The task is to find the thickness of a film with (110) faces at which GeSe2 (I-42d) has a mean nearest-neighbour distance of 2.333 Å, to within 0.002 Å. Calculations with PBEsol, performed in GPAW, provide the answer. Calculations can be carried out only at the following settings: 8.1, 10.2, 12.2 and 14.3 Å.

Starting at 12.2 Å, the value comes out as 2.326 Å.

This lies below the target. A second run at 14.3 Å is needed to establish the direction, and it gives 2.333 Å.

The result falls within the tolerance, and the search stops after two runs.